### Finding the right pressure for a chosen volume per atom in In6Se7 (P2_1/m)

We look for the pressure that gives In6Se7 (P2_1/m) a volume per atom of 24.745 Å³, within 0.040 Å³. Each run is a PBEsol calculation in VASP 6.6.1. Runs were possible at a fixed set of settings only. These were 0, 0.5, 1 and 1.5 GPa.

The first run is at 0 GPa. It gives 25.328 Å³. It is known that pressure lowers the volume per atom. With the value too high, the search turns to 1 GPa. The result there is 24.743 Å³. The value is within the tolerance. No further runs are needed.